Target: a volume per atom of 11.02 Å³ (tolerance 0.70 Å³) among 15 crystals of space group Pmn2_1. I run PBE in VASP on one candidate after another. Known mean atomic mass of each candidate:

| candidate | mean atomic mass (u) |
|---|---|
| LiF2 | 14.98 |
| Si4BN3 | 20.65 |
| GaBSb2 | 81.01 |
| Al4BSbP2 | 37.81 |
| BeCd3Te4 | 107.08 |
| Al3BP4 | 26.96 |
| Be3CdS4 | 33.46 |
| Zn3BeTe4 | 89.44 |
| Si3C | 24.07 |
| WTe2 | 146.35 |
| ScAl3N4 | 22.74 |
| Be3CdSe4 | 56.92 |
| Pb2P | 148.46 |
| Mg3CdSe4 | 62.65 |
| LiTmH4 | 29.98 |

In earlier results for crystals of space group Pmn2_1, mean atomic masses and volumes per atom mostly rise together, a higher mean atomic mass with a larger volume per atom. That guides which candidate I try.

Run 1 is BeCd3Te4, giving 32.24 Å³.

That is above the target. I move to a lower mean atomic mass and take LiF2 (14.98 u), which gives 10.70 Å³.

This is the crystal I was looking for, and the search ends after two runs.